A search was made among 12 films with (11-20) faces for a surface energy of 1.189 J/m², within 0.040 J/m², with each candidate calculated in turn using PBE in VASP.

Values of the mean nearest-neighbour distance for each candidate were available from earlier calculations and are listed in the following table.

| candidate | crystal structure | film | mean nearest-neighbour distance (Å) |
|---|---|---|---|
| ScAlO3(11-20) | R-3 | 7.6 Å | 1.897 |
| Ni2SeS(11-20) | P-6m2 | 5.4 Å | 2.285 |
| RhAgO2(11-20) | R-3m | 9.3 Å | 2.047 |
| CsNaCl2(11-20) | R-3m | 6.7 Å | 2.944 |
| MgSiO3(11-20) | R3c | 9.8 Å | 1.745 |
| AlGaSbAs(11-20) | R3m | 10.6 Å | 2.525 |
| PtAs2(11-20) | CdI2 type | 5.4 Å | 2.450 |
| TiAl(11-20) | WC type | 5.8 Å | 2.710 |
| In2CO(11-20) | P3m1 | 3.7 Å | 2.108 |
| InAlSb2(11-20) | R3m | 6.8 Å | 2.735 |
| MnCuSe2(11-20) | R-3m | 5.6 Å | 2.512 |
| AlGaBiSb(11-20) | R3m | 4.5 Å | 2.681 |

For films with (11-20) faces, previous results indicated that the mean nearest-neighbour distance and the surface energy mostly moved in opposite directions, those with a larger mean nearest-neighbour distance having a lower surface energy. This informed the selection.

The first candidate was ScAlO3(11-20), whose surface energy came out as 1.401 J/m². To lower the result, a candidate with a larger mean nearest-neighbour distance was selected, namely In2CO(11-20) (2.108 Å). It gave 0.707 J/m². By a linear estimate from the two latest results, the target corresponds to a mean nearest-neighbour distance of about 1.961 Å. The closest remaining candidate, RhAgO2(11-20) at 2.047 Å, yielded 1.200 J/m². This crystal matched the target of 1.189 J/m², and the search ended after three runs.